Sought is the biaxial strain in the (001) plane that brings the volume per atom of ZrTi3NbN5 (I4mm) to 10.06 Å³, to within 0.04 Å³, as calculated with PET-OMat-S in UPET 0.3.1. Only the following settings are available: -3, -1.5, 0, +1.5 and +3 %.

Starting at -1.5 %, the result is 10.28 Å³. Known from physics: stretching a crystal usually gives it more volume. With the current value too high, the search moves to -3 % and obtains 10.09 Å³. That result is close enough to the target of 10.06 Å³, and the search stops after two runs.